# Biaxial strain in the (111) plane and the mean nearest-neighbour distance of RuGe (P2_13)

We search for the biaxial strain in the (111) plane that brings the mean nearest-neighbour distance of RuGe (P2_13) to 2.4643 Å within 0.0010 Å, using PBE in GPAW. The available runs cover -2, -1, 0, +1 and +2 % and no settings in between.

The first run, at 0 %, gives 2.4695 Å.
The current result is too high, and stretching a crystal usually moves its atoms apart. The search therefore tries -1 % next and obtains 2.4642 Å.
This is close enough to 2.4643 Å to meet the tolerance, so no further runs follow.